The aim here is to find, among 10 sheets that contain bromine, one with an electron affinity of 3.96 eV to within 0.07 eV. Each candidate gets its own HSE06@PBE calculation in GPAW, one after the other. Before these calculations, we relaxed all structures with rev-vdW-DF2.

Here is the band gap of every candidate, as found in earlier calculations.

\begin{tabular}{lrr}
\hline
candidate & form & band gap (eV) \\
\hline
WBr2O2 & single layer & 1.9 \\
InBr & single layer & 3.2 \\
SnPbBr4 & 2 layers & 3.0 \\
Sn2AsBr & single layer & 0.9 \\
PbBr2 & single layer & 3.7 \\
GaSBr & single layer & 2.3 \\
Ge2BrN & 2 layers & 1.4 \\
Al2InTlBr8 & 2 layers & 3.0 \\
CdPbBr4 & single layer & 3.8 \\
MoBr2O2 & 2 layers & 2.3 \\
\hline
\end{tabular}

In earlier results for sheets that contain bromine, those with a larger band gap have tended to show a smaller electron affinity, and we use that to choose the next candidate. Our first calculation, for GaSBr, gives 4.69 eV. To bring the value down to the target, we chose a crystal with a larger band gap, namely SnPbBr4 at 3.0 eV. The result is 4.02 eV. This is the one we were looking for, found after two runs.